The question for CO2 (Ima2) is which share of O replaced by P gives a gap between filled and empty levels of 2.6 eV within 0.1 eV. Runs with HSE06@PBE in GPAW settle it. The crystal structures had been relaxed with PBEsol before these calculations. The setting can take the values 0, 4.17, 6.25 and 12.5 %, and runs at intermediate settings are not possible.

We start at 12.5 % and obtain 2.4 eV.

Run one was made at the edge of the available settings. Its value was too low, which leaves settings on one side only. Setting 6.25 % comes next and gives 2.6 eV. The result is close enough to 2.6 eV, and no further runs are needed.